# Candidates among crystals of space group R-3m for a wanted band gap

I looked for a band gap of 0.52 eV, within 0.10 eV, among 15 crystals of space group R-3m. Each candidate was calculated in turn, using HSE06+D3 in VASP. The table lists the mean atomic mass of each candidate. These values were known beforehand.

```
candidate  mean atomic mass (u)
MgAl2Se4                  56.31
As2Te2S                   87.42
HfSe2                    112.14
GaSe                      74.35
Bi2Se2S                  121.59
La2Te2S                  113.02
InSe                      96.90
InS                       73.44
HfS2                      80.87
As2Te2Se                  96.80
MgCl2                     31.74
Sb2TeSe2                 105.81
Sb2Te3                   125.26
ZrS2                      51.78
CS14                      30.72
```

The choice follows a trend seen for crystals of space group R-3m: where the mean atomic mass is higher, the band gap is mostly smaller. First up was Sb2Te3. The result was 0.37 eV. The value was too low, so the next candidate needed a lower mean atomic mass. La2Te2S has 113.02 u. Its result was 1.70 eV. From the last two results, a linear estimate suggests a mean atomic mass of about 123.88 u. So I ran Bi2Se2S, whose mean atomic mass of 121.59 u is closest. That gave 0.90 eV. The search came up empty after three runs. For a target of 0.52 eV, the results and the search rule say the mean atomic mass should lie between 121.59 u and 125.26 u. No untried candidate does. Sb2Te3 was the closest, at 0.37 eV.